For ZnIn2SnO6 (R3), we are looking for the strain along [0001] under uniaxial stress that gives a transverse strain of −0.6 % within 0.1 %. Each run is a PBEsol+D3 calculation in SIESTA. Only -2.4, -1.2, +1.2 and +2.4 % are open to us as settings for the runs.

The first run, at +1.2 %, gives −0.3 %. So far the result is too high. Since a crystal that is stretched in one direction usually shrinks across it, we moved to +2.4 % next, and that gave −0.6 %. This meets the target of −0.6 % within the tolerance, and the search is finished.